Finding a crystal with a given change in volume per atom among bismuth-doped crystals

This search runs through 13 bismuth-doped crystals, one calculation at a time, until one has a change in volume per atom of 2.272 %, within 0.200 %. All calculations use LDA in VASP.

The starting point is the distance to the site's neighbours of each candidate, which earlier calculations have already supplied:

\begin{tabular}{lrrr}
\hline
candidate & crystal structure & defect & mean distance to neighbours (Å) \\
\hline
ZrTiPb2O6 & P4mm & Bi-doped, cell of 40 atoms & 2.174 \\
TaPbS2 & P6\_3/mmc & Bi-doped, cell of 32 atoms & 2.853 \\
AgAu2Sn & P-6m2 & Bi-doped, cell of 32 atoms & 2.868 \\
Zn5CdTe3S3 & P3m1 & Bi-doped, cell of 36 atoms & 2.613 \\
SiGe & P-3m1 & Bi-doped, cell of 32 atoms & 2.635 \\
InMo3Se3 & P6\_3/m & Bi-doped, cell of 28 atoms & 3.304 \\
Ba2LiOsO6 & Fm-3m & Bi-doped, cell of 40 atoms & 2.087 \\
WSe2 & P6\_3/mmc & Bi-doped, −0.5\% biaxial strain in the (0001) plane, cell of 24 atoms & 2.850 \\
MoN & P6\_3/mmc & Bi-doped, cell of 32 atoms & 2.364 \\
Mg2TiGeO6 & R3 & Bi-doped, cell of 40 atoms & 2.198 \\
HfNbN2 & P-3m1 & Bi-doped, cell of 32 atoms & 2.394 \\
Zr4CdSnC2 & P-6m2 & Bi-doped, cell of 32 atoms & 3.197 \\
Si2Ge & P3m1 & Bi-doped, cell of 36 atoms & 2.633 \\
\hline
\end{tabular}

For bismuth-doped crystals, earlier results suggest a useful rule: where the distance to the site's neighbours is larger, the change in volume per atom is mostly smaller. This helps decide which candidate to try.

For Bi-doped Mg2TiGeO6, tried first, the change in volume per atom is 2.750 %.

To bring the value down toward the target, we take Bi-doped MoN, with a larger distance to the site's neighbours of 2.364 Å. Its result is 3.811 %.

The result for Bi-doped MoN moved away from the target, against the rule of thumb, so the distance to the site's neighbours is not all that counts. The search goes on. To bring the value down toward the target, we take Bi-doped SiGe, with a larger distance to the site's neighbours of 2.635 Å. Its result is 2.395 %.

This is close enough to the target of 2.272 %, so this crystal is the one the search was looking for, found after three runs.